Target: a mean nearest-neighbour distance of 2.804 Å, within 0.030 Å, among 10 crystals of space group Fm-3m. Calculations run one candidate at a time, with MACE-MPA-0 in MACE. The mean atomic mass is already known for every candidate and is listed below.

| candidate | mean atomic mass (u) |
|---|---|
| KPb2IO6 | 67.6 |
| Li3Au | 54.4 |
| FeAg3 | 94.9 |
| Ti6AlSnC2 | 45.7 |
| MgGe2TeO6 | 39.3 |
| La2ScAlO6 | 44.6 |
| Mn2Co21B6 | 48.7 |
| Li3Bi | 57.4 |
| GaPt7 | 179.4 |
| Ba2CrReO6 | 60.9 |

Among crystals of space group Fm-3m, a higher mean atomic mass has mostly gone with a larger mean nearest-neighbour distance in earlier results, so that guides which candidate to try.

The search begins with Li3Au, whose mean nearest-neighbour distance is 2.728 Å. Since the value is too low, Ba2CrReO6 is tried next for its higher mean atomic mass of 60.9 u. It gives 2.181 Å. The result for Ba2CrReO6 moved away from the target, against the rule of thumb, so the mean atomic mass is not all that counts. The search goes on. Since the value is too low, GaPt7 is tried next for its higher mean atomic mass of 179.4 u. It gives 2.796 Å. Found after three runs: this crystal is within the tolerance of the target value.